The question is which of 13 films with (11-20) faces comes within 0.07 eV of an electron affinity of 3.54 eV. Calculations with RPBE in SIESTA check one candidate at a time. A prior relaxation with PBE supplies the structures used here.

Earlier calculations give the band gap of each candidate:

```
candidate          crystal structure             film  band gap (eV)
Mg2ZnCdS4(11-20)                P3m1            4.0 Å            3.4
GaAlP2(11-20)                    R3m            7.8 Å            1.4
AlAs(11-20)                 wurtzite           16.2 Å            1.6
MgZn4Te5(11-20)                  R3m            4.4 Å            2.8
Mg2ZnHgTe4(11-20)                R3m            4.6 Å            2.5
In5As2P2N(11-20)                 R3m            4.2 Å            1.7
AlB2P3(11-20)                   P3m1            6.8 Å            0.8
AlGaPN(11-20)                   P3m1           10.6 Å            0.5
Cd2HgSeS2(11-20)                P3m1            4.3 Å            2.1
Zn5Se2S3(11-20)                  R3m            5.9 Å            2.8
BN(11-20)                   wurtzite           12.8 Å            4.1
Si3Ge2Sn(11-20)                 P3m1  6.1 Å, H-capped            1.6
ZnSiN2(11-20)                   P3m1            9.2 Å            1.1
```

Earlier results for films with (11-20) faces show a trend: as the band gap grows, the electron affinity mostly falls. This trend steers the choice of the next candidate.

For AlB2P3(11-20), the first candidate, the calculation gives 4.43 eV.

That is too high, so the next candidate has a larger band gap: Mg2ZnHgTe4(11-20), at 2.5 eV. It gives 3.01 eV.

A straight line through the last two results puts the target at a band gap of about 1.9 eV. Of the remaining candidates, In5As2P2N(11-20) comes closest (1.7 eV) and gives 3.36 eV.

The last two results, joined by a straight line, call for a band gap near 1.3 eV. Among the candidates left, GaAlP2(11-20) at 1.4 eV comes nearest and gives 4.01 eV.

Since the value is too high, we choose AlAs(11-20), whose band gap is larger at 1.6 eV. Its result is 3.52 eV.

The result matches the target of 3.54 eV within the tolerance. This is the crystal the search looks for.